Which pressure brings the density of InCoAgAu (I-4m2) to 12.405 g/cm³? We accept results within 0.030 g/cm³. Each run is done with VASP at the PBEsol level. Runs can be done at 0, 1.5, 3 and 6 GPa and nowhere else. Any answer has to come from one of these settings.

We start at 1.5 GPa. The result is 12.524 g/cm³. The last result is too high. The relevant physics is that pressure raises the density. 0 GPa lies on the side this suggests. Its result is 12.390 g/cm³.

This meets the target. At 0 GPa, the value is 12.390 g/cm³, after two runs in total. For exactly 12.405 g/cm³, interpolation gives a setting of about 0.17 GPa.